Question: at which share of Zn replaced by Mg does the density of BaZnBO3F (P-6) reach 4.672 g/cm³, within 0.030 g/cm³? Calculations with SevenNet-l3i5 in SevenNet answer it. Runs can be made only at 0, 33.3, 66.7 and 100 %. Settings in between cannot be run.

The search begins at 33.3 %, with a result of 4.467 g/cm³.
Too low. A single run cannot tell which way to go. The next run is at 0 %: 4.679 g/cm³.
The tolerance is met. The search stops here.